We now use Quantum ESPRESSO 7.5 and PBEsol to find out at what strain along [001] under uniaxial stress the band gap of InTlBrCl (P4mm) comes to 1.619 eV, allowing a tolerance of 0.009 eV. Before these calculations, the crystal structures were relaxed with a different method, PBE. You cannot pick any setting you like, though. A run can be carried out at -1, 0, +1 and +2 % only.

Our first calculation is at -1 %. The result is 1.551 eV.

As the first run was made at an end of the range and fell short, there is just one direction left to explore. Trying 0 % gives 1.621 eV.

That is close enough to the target of 1.619 eV, and we can stop.